The question is which of 8 crystals of four elements reaches a minimum direct gap of 2.2 eV within 0.1 eV. Calculations with rev-vdW-DF2 in Quantum ESPRESSO 7.5 address one candidate at a time.

Previously calculated mean nearest-neighbour distances of the candidates are as follows.

```
candidate            mean nearest-neighbour distance (Å)
GePbSeS (Pmn2_1)                                    2.73
Sc3GeSbSe7 (P3m1)                                   2.70
PtSnSe3S (C2/m)                                     2.52
Ge2SbAsSe5 (P3m1)                                   2.77
BaSn2PbF8 (C2/m)                                    2.30
Cd3Bi2S2Cl8 (C2/m)                                  2.62
AlB3P2N2 (P-6m2)                                    1.77
Sc2GeSb2Te7 (P-3m1)                                 2.96
```

Guide for the choice: in earlier results on crystals of four elements, those with a larger mean nearest-neighbour distance mostly had a smaller minimum direct gap.

The search begins with BaSn2PbF8, which gives 4.0 eV. Too high. Next is Sc2GeSb2Te7, with the larger mean nearest-neighbour distance of 2.96 Å, giving 0.5 eV. From a straight line through the last two points, the target corresponds to a mean nearest-neighbour distance of about 2.64 Å. Cd3Bi2S2Cl8, at 2.62 Å, comes nearest among those left and yields 2.7 eV. Linear estimate: target at mean nearest-neighbour distance ≈ 2.70 Å. The closest remaining candidate, Sc3GeSbSe7 at 2.70 Å, gives 0.9 eV. No remaining candidate has a mean nearest-neighbour distance between 2.62 Å and 2.70 Å, the range implied by the results so far and by the search rule. The search therefore ends without a match. Closest value: 2.7 eV, for Cd3Bi2S2Cl8.